At what share of Sb replaced by P is the density of AlSb (zinc blende) equal to 2.296 g/cm³, within 0.100 g/cm³? We settle this with PBEsol calculations in GPAW. In this set of calculations, runs are possible at 0, 25, 50, 75 and 100 % and nowhere in between.

At 50 %, the first result is 3.503 g/cm³.
The value is too high, and one run alone does not show the direction, so we add a run at 25 %. Result: 3.919 g/cm³.
The value moved away from the target, so the next run is at 75 %, in the opposite direction, giving 2.983 g/cm³.
Still short of the target, so we push on to 100 %, which gives 2.343 g/cm³.
This is within the tolerance, and no further runs are needed.